# Searching among crystals of space group C2/m for a chosen formation energy

This search asks which of 11 crystals of space group C2/m reaches a formation energy of -0.494 eV/atom, with a tolerance of 0.090 eV/atom. The calculations use r2SCAN in VASP 6.6.1 and treat the candidates one by one.

Before we start, it helps to look at what earlier calculations tell us. The following table gives the volume per atom for each candidate.

\begin{tabular}{lr}
\hline
candidate & volume per atom (Å³) \\
\hline
ZrHfNb2S8 & 21.6 \\
TaW3Si8 & 13.7 \\
Na2TaO3 & 11.6 \\
Ta2Se5 & 34.4 \\
Co2NiPtSi8 & 13.3 \\
Sc2Al2GaN5 & 9.8 \\
GaAuTe2 & 24.3 \\
MgV2O6 & 13.0 \\
Ge3SnO8 & 10.0 \\
Hf2N2O & 11.7 \\
Pb2SeS & 28.0 \\
\hline
\end{tabular}

Earlier results for crystals of space group C2/m show that those with a larger volume per atom mostly have a higher formation energy as well, and we can use this to guide our choice.

Our first choice is MgV2O6. Its formation energy turns out to be -2.690 eV/atom. The result is too low. Following our rule, we turn to Ta2Se5, which has a larger volume per atom of 34.4 Å³, and obtain -0.535 eV/atom. So this is the crystal we were looking for, with a result close enough to -0.494 eV/atom. The search took two runs.